The target was a minimum direct gap of 1.4 eV, within 0.1 eV. The candidates were 14 films that contain nitrogen. I calculated one at a time, with r2SCAN in VASP. Below is what earlier calculations give for the mean nearest-neighbour distance of each candidate.

```
candidate	crystal structure	film	mean nearest-neighbour distance (Å)
GaAlN2(11-20)	P3m1	7.9 Å	1.8602
NbN(110)	I4_1md	6.1 Å	2.1290
Si2N2O(110)	Cmc2_1	9.4 Å	1.6466
Sc5GaN6(010)	C2/m	14.1 Å	2.1402
SiGeN2O(010)	Cc	11.3 Å	1.6815
Sc2AlN3(001)	I4/mmm	13.1 Å	2.0595
NaNO2(110)	Imm2	9.1 Å	1.5454
ScN(110)	zinc blende	6.8 Å	2.0415
CaCd2C3N6(010)	C2/m	16.0 Å	1.5085
B2PN(11-20)	R3m	8.6 Å	1.6329
Hf2N2O(101)	I4/mmm	3.7 Å	1.9770
Ca2BrN(11-20)	R-3m	7.3 Å	2.4593
Na3PN2O6(010)	Imm2	15.7 Å	1.6033
Al2PN(11-20)	R3m	8.7 Å	1.9764
```

For films that contain nitrogen, earlier results show a clear trend. A larger mean nearest-neighbour distance usually means a smaller minimum direct gap. So I picked candidates with that in mind.

The first run was for CaCd2C3N6(010). It gave a minimum direct gap of 3.0 eV. Too high. Next was GaAlN2(11-20), with a larger mean nearest-neighbour distance of 1.8602 Å. The result was 2.5 eV. The value was too high, so the next candidate needed a larger mean nearest-neighbour distance. Sc5GaN6(010) has 2.1402 Å. Its result was 1.0 eV. From the last two results, a linear estimate suggests a mean nearest-neighbour distance of about 2.0655 Å. So I ran Sc2AlN3(001), whose mean nearest-neighbour distance of 2.0595 Å is closest. That gave 0.5 eV. That didn't follow the rule. The result for Sc2AlN3(001) moved away from the target, so more than mean nearest-neighbour distance matters here. I kept going. Since the result is below the target, we pick a crystal with a smaller mean nearest-neighbour distance, namely Al2PN(11-20) (1.9764 Å). It gives 1.4 eV. This one fits, so I stopped here.